I looked for a crystal among 11 crystals that contain phosphorus with a minimum direct gap of 1.68 eV, give or take 0.06 eV. Each candidate was calculated in turn with r2SCAN in the unnamed code.

From earlier calculations I have the mean nearest-neighbour distance for every candidate:

| candidate | mean nearest-neighbour distance (Å) |
|---|---|
| AlGa2As2P (P3m1) | 2.4099 |
| Ga3In2P5 (I-4m2) | 2.4118 |
| Mg2Ge2Sb3P (C2) | 2.5157 |
| Al5InP6 (Pmm2) | 2.3820 |
| GaIn4P5 (R3m) | 2.4948 |
| GaPSe2S2 (C2) | 2.1520 |
| Al7As6P (R3) | 2.4288 |
| Al5As4P (Imm2) | 2.4250 |
| GaIn2As2P (P3m1) | 2.5141 |
| AgPN2 (I-42d) | 1.8309 |
| CuPN2 (I-42d) | 1.7597 |

For crystals that contain phosphorus, earlier results point to a pattern: a larger mean nearest-neighbour distance usually comes with a smaller minimum direct gap. That is what I went by here.

For GaIn2As2P, the first one I calculated, the minimum direct gap is 0.15 eV. To bring the value up I chose GaPSe2S2, with a smaller mean nearest-neighbour distance (2.1520 Å). It gives 2.35 eV. That is too high, so next is a crystal with a larger mean nearest-neighbour distance: Al5InP6, with 2.3820 Å. It gives 1.72 eV. This crystal is the match, and the search is finished after three runs.